Here is how I searched the 11 crystals that contain zinc for one with a formation energy of -0.655 eV/atom, to within 0.060 eV/atom. Each formation energy was calculated separately with r2SCAN in the unnamed plane-wave code.

Earlier calculations give the mean nearest-neighbour distance for every candidate, and I have collected these in the following table.

| candidate | structure | mean nearest-neighbour distance (Å) |
|---|---|---|
| Zn3CdSe4 | P-4m2 | 2.4830 |
| ZnNiSb | half-Heusler | 2.5469 |
| Zn2AlAgSO3 | Cm | 1.9517 |
| Mg2ZnHgTeS3 | Cm | 2.4392 |
| MgZn3F8 | Immm | 2.0004 |
| ZnCd3Se4 | P-43m | 2.5412 |
| ZnAg | P4/mmm | 2.7201 |
| ZnHgO2 | P3m1 | 2.0232 |
| Zn2CdSb2P4 | P-42m | 2.5801 |
| Zn2InAgSe4 | Cm | 2.4839 |
| ZnPbO2 | P2_1/m | 2.0321 |

In earlier results for crystals that contain zinc, the ones with a larger mean nearest-neighbour distance mostly have a higher formation energy too, so I picked candidates with that in mind.

1. The first candidate was ZnNiSb, with a formation energy of -0.239 eV/atom.
2. This was too high, which called for a smaller mean nearest-neighbour distance. I chose Mg2ZnHgTeS3 at 2.4392 Å, and the result was -0.999 eV/atom.
3. A linear estimate from the last two results gives a mean nearest-neighbour distance of roughly 2.4879 Å, so I took Zn2InAgSe4, the nearest of those left at 2.4839 Å, and got -0.654 eV/atom.

That matches -0.655 eV/atom, so this crystal is the one the search was after.